We have 9 crystals of space group Cm that contain sulfur. We want one whose band gap is 1.95 eV, give or take 0.07 eV. The band gap comes from AM05 calculations in VASP, one crystal after another. The structures used here come from an earlier relaxation with r2SCAN.

We already have the mean atomic mass for all candidates. They are listed here.

\begin{tabular}{lr}
\hline
candidate & mean atomic mass (u) \\
\hline
Pb4TeSO10 & 71.78 \\
Mg4Te3S & 64.01 \\
Cd4Te3S & 108.06 \\
Cu2HgSnSe3S & 89.42 \\
Cu2HgSnSeS3 & 77.69 \\
Zn4Te3S & 84.55 \\
Cd3Te2S & 104.08 \\
Ga4TeSeS2 & 68.70 \\
Zr2Hf4CS5 & 89.06 \\
\hline
\end{tabular}

Among crystals of space group Cm that contain sulfur, earlier results link mean atomic mass and band gap: those with a higher mean atomic mass mostly have a smaller band gap. This helps us pick.

The first candidate is Ga4TeSeS2. Its band gap comes out at 0.63 eV. Since the result is too low, we choose a crystal with a lower mean atomic mass. This is Mg4Te3S, at 64.01 u. Its result is 1.91 eV. The result is within the tolerance of the target. We have found the crystal.